Aim: find the biaxial strain in the (001) plane at which the minimum direct gap of Al3Ga3SbAs5 (Cm) reaches 1.313 eV, within 0.010 eV. Calculations with HSE06@PBE in GPAW answer this. Before these calculations, the structures had been relaxed with r2SCAN. Runs are possible only at -1, 0, +1 and +2 %.

The first run, at +2 %, gives 1.087 eV. The value from the first run is too low. That run used an extreme setting, so only one direction is left. We take +1 % next. The result is 1.204 eV. A straight line through the last two runs reaches the target at about +0.1 %. The nearest available setting is 0 %. It gives 1.267 eV. The last two runs define a straight line. It meets the target near -0.7 %. The closest setting is -1 %, which gives 1.310 eV. This matches 1.313 eV within the tolerance. The search stops after four runs.